At which thickness of a film with (010) faces does the work function of Ni2SiGe (P2_1/m) reach 4.747 eV within 0.002 eV? Determined by calculations with PBE in CP2K 2026.2. Crystal structures relaxed with PBEsol before these calculations. Runs are possible only at 5, 6.7, 8.4 and 10.1 Å.

The first run, at 6.7 Å, gives 4.720 eV. Too low, direction unknown from one run. Second run at 5 Å gives 4.611 eV. That step moved away from the target. At 10.1 Å, on the other side, the result is 4.753 eV. The target lies between the results at 6.7 Å and 10.1 Å, so next 8.4 Å: 4.748 eV. That matches 4.747 eV within tolerance, and the search stops here, after four runs.